# Finding the biaxial strain in the (0001) plane that gives ZnSe (wurtzite) a target in-plane stress

At which biaxial strain in the (0001) plane does the in-plane stress of ZnSe (wurtzite) reach −2.4 GPa, within 0.2 GPa? We answer this with PBE calculations in SIESTA. We can only run the calculation at the following settings: -2, -1, +1 and +2 %.

Our first calculation is at +1 %. It gives 0.9 GPa. The value so far is too high. Since more stretching needs more tensile stress, the next run uses −1 %, which gives −1.3 GPa.

A straight line through the last two runs reaches the target at about −2.0 %. The nearest setting available is −2 %, and it gives −2.4 GPa. This is close enough to −2.4 GPa, so the search is complete after three runs.

The table below lists every run described above, in the order in which it was made.

```
strain (%)  in-plane stress (GPa)
1                             0.9
−1                           −1.3
−2                           −2.4
```